# Tuning ZrHfTe2Se2 (single layer) to a set film height through the biaxial strain in its plane

Target: a film height of 3.26 Å for ZrHfTe2Se2 (single layer), within 0.01 Å. The biaxial strain in its plane is varied. Runs use PBEsol in VASP 6.6.1. Runs are available only at -1.5, 0, +1.5 and +3 %.

The search starts at 0 %. The result is 3.37 Å.

That is too high. One run does not show which way to go. A second run is made at −1.5 %. It gives 3.43 Å.

A straight line through the last two runs reaches the target at about +2.8 %. The nearest setting available is +3 %. It gives 3.26 Å.

This is within the tolerance. The search ends.